# Searching crystals that contain germanium for the desired estimated Vickers hardness

This section follows a search through 11 crystals that contain germanium for an estimated Vickers hardness of 10.0 GPa, with a tolerance of 0.1 GPa, where each candidate was calculated in turn with r2SCAN in VASP 6.6.1. The table below lists the mean nearest-neighbour distance of each candidate, as known from earlier calculations.

| candidate | structure | mean nearest-neighbour distance (Å) |
|---|---|---|
| SiGe | P6_3mc | 2.39 |
| Si6GeSn | Cm | 2.39 |
| Si7Ge | P-4m2 | 2.36 |
| Si2GeSn | P-4m2 | 2.47 |
| Si3Ge5 | P-43m | 2.41 |
| Ge7C | P-43m | 2.24 |
| GeSn | Pmma | 2.60 |
| SiGe | wurtzite | 2.40 |
| Si2Ge | P3m1 | 2.38 |
| SiGe | P-3m1 | 2.40 |
| GeC | wurtzite | 1.98 |

Since earlier results for crystals that contain germanium mostly pair a larger mean nearest-neighbour distance with a lower estimated Vickers hardness, candidates were chosen with this in mind.

1. SiGe (P6_3mc) is taken first, and its estimated Vickers hardness comes to 9.6 GPa.
2. Since the result lies below the target, the next candidate has a smaller mean nearest-neighbour distance. It is Si7Ge, at 2.36 Å, and it gives 10.3 GPa.
3. Being too high, the result leads to Si2Ge, a candidate with a larger mean nearest-neighbour distance of 2.38 Å. Its calculation gives 10.0 GPa.

This is the crystal that was sought, and the search ends here.